A crystal with a band gap of 1.12 eV (tolerance 0.10 eV) is sought among 15 crystals that contain magnesium. Each candidate is calculated in turn, using PBE in CP2K 2026.2. The crystal structures had been relaxed beforehand with PBEsol.

Known mean atomic masses of the candidates:

| candidate | structure | mean atomic mass (u) |
|---|---|---|
| MgGeN2 | P3m1 | 31 |
| Mg2Ni | P6_222 | 36 |
| Mg4ZnO5 | I4/m | 24 |
| Mg3ZnO4 | C2/m | 25 |
| Mg3ZnO4 | R-3m | 25 |
| Mg2CdWTe6 | Pmmn | 111 |
| Mg3HgTe3S | P3m1 | 86 |
| MgAu | CsCl type | 111 |
| MgZn4O5 | I-4m2 | 37 |
| Mg2SiGeO6 | Cm | 25 |
| Mg6ZnO7 | R-3m | 23 |
| LuYMgGe2 | Cmmm | 87 |
| Sr2MgOsO6 | Fm-3m | 49 |
| MgZn4Cd3O8 | P3m1 | 47 |
| MgZn5S6 | R3 | 45 |

Among crystals that contain magnesium, earlier results indicate that a higher mean atomic mass mostly goes with a smaller band gap. The choice of candidates was guided by this.

MgAu is calculated first: 0.00 eV.

The value falls short of the target. A lower mean atomic mass is chosen, that of Mg3HgTe3S (86 u), giving 0.51 eV.

A straight line through the last two results puts the target at a mean atomic mass of about 56 u. Of those left, Sr2MgOsO6 comes nearest (49 u) and gives 0.00 eV.

Departure from the rule of thumb at Sr2MgOsO6: the result moved away from the target. More than the mean atomic mass is involved. The search is continued. To raise the value, Mg4ZnO5 is calculated (mean atomic mass 24 u, lower): 3.20 eV.

By the linear estimate, the mean atomic mass should be about 40 u. Nearest among the remaining crystals: MgZn4O5, 37 u, giving 1.07 eV.

The crystal sought is therefore this one. No further candidates were examined.